Reaching a target volume per atom in ZrHfTi2Si8 (Pm) by adjusting the biaxial strain in the (100) plane

The question here is at which biaxial strain in the (100) plane the volume per atom of ZrHfTi2Si8 (Pm) reaches 15.616 Å³, within 0.030 Å³. We answer it with SevenNet-l3i5 calculations in SevenNet 0.13.0. The available settings are limited to -1.6, -0.8, 0, +0.8 and +1.6 %.

At 0 %, the first calculation yields 15.500 Å³. Our current value is too low, and stretching a crystal usually gives it more volume. The search therefore moves to +0.8 %, which gives 15.629 Å³. The result falls within the tolerance, so the search is finished after two runs.